The question is which of 11 crystals of space group P4/nmm has a product of resistivity and mean free path of 20.05 ×10⁻¹⁶ Ω m², within 1.00 ×10⁻¹⁶ Ω m². It is answered by calculating the product of resistivity and mean free path of the candidates one by one, with PBEsol in the unnamed plane-wave code. The table below gives the volume per atom for each candidate, as obtained in earlier calculations.

| candidate | volume per atom (Å³) |
|---|---|
| AlCu2 | 13.17 |
| TaSiP | 14.81 |
| ScHfSn | 22.61 |
| HfTaSi | 17.40 |
| ScTiSi | 17.60 |
| NaZnSb | 23.82 |
| TaRuGe | 15.62 |
| YTiSn | 23.28 |
| RuMoN | 11.24 |
| VAu | 15.04 |
| ZrTiN | 13.56 |

Among crystals of space group P4/nmm, a larger volume per atom has mostly been found together with a larger product of resistivity and mean free path in earlier results. The search is guided by this rule.

A value of 16.57 ×10⁻¹⁶ Ω m² is obtained for HfTaSi, the first candidate. This result is too low, so a crystal with a larger volume per atom is chosen next: ScTiSi, whose volume per atom is 17.60 Å³. It gives 16.96 ×10⁻¹⁶ Ω m². The value is too low. The next candidate is therefore ScHfSn, whose volume per atom of 22.61 Å³ is larger, and 19.17 ×10⁻¹⁶ Ω m² is found for it. The target, 20.05 ×10⁻¹⁶ Ω m², is met within the tolerance, so the search ends with this crystal after three runs.